Control of minimum direct gap in MgH2 (Pbcn) by biaxial strain in the (001) plane

For MgH2 (Pbcn), we seek the biaxial strain in the (001) plane that yields a minimum direct gap of 5.00 eV to within 0.01 eV, by means of HSE06 calculations in Quantum ESPRESSO. Structural relaxation was carried out beforehand at the PBE level. No settings other than -2, -1, 0, +1 and +2 % were included in the calculations.

A first run is performed at 0 % and gives 4.89 eV. The value so far is below the target. To establish the direction of change, a second run is made at +1 %, returning 4.84 eV. A linear estimate based on the last two runs places the target near -2.2 %. The closest setting available is -2 %, which yields 5.00 eV. This value meets the target within the tolerance, and no further calculations are required.